This section determines the pressure for which MoC (P6_3/mmc) has a lattice parameter c of 11.337 Å, with a tolerance of 0.005 Å. The calculations were done with UPET 0.3.1 at the PET-OMat-S level. Only the settings 0, 4, 8 and 12 GPa can be run.

The search starts at 0 GPa, with a result of 11.370 Å. The last value is too high. Because pressure usually shortens the lattice parameters, the search moves to 4 GPa. The result there is 11.338 Å. This is within the tolerance, and the search ends.